Searching crystals of three elements for a target effective electron mass

To find a crystal among 11 crystals of three elements with an effective electron mass of 0.27 mₑ to within 0.02 mₑ, sequential r2SCAN calculations were carried out in VASP 6.6.1. For each candidate, the minimum direct gap had been obtained in earlier calculations. These values are shown below.

| candidate | structure | minimum direct gap (eV) |
|---|---|---|
| SiCO4 | P2_1 | 7.362 |
| AlInAs2 | P-4m2 | 1.197 |
| K2Sb4S7 | C2/c | 1.958 |
| ScPO4 | Cmmm | 1.766 |
| SrZrO3 | Pnma | 4.279 |
| Au3AsSe3 | R3c | 1.539 |
| LaLuO3 | P-6m2 | 2.545 |
| Hf2Pb3O7 | I4/mmm | 2.488 |
| LiAuCl2 | R-3m | 1.935 |
| ZrCoAs | half-Heusler | 2.155 |
| LiInS2 | I4_1/amd | 1.965 |

The selection relied on a trend observed earlier for crystals of three elements: where the minimum direct gap was larger, the effective electron mass was mostly larger as well. First, 0.68 mₑ was obtained for K2Sb4S7. The result exceeded the target, so a candidate with a smaller minimum direct gap was calculated next. For Au3AsSe3, with 1.539 eV, the result was 0.28 mₑ. This crystal was therefore identified as the one sought, and the search ended after two runs.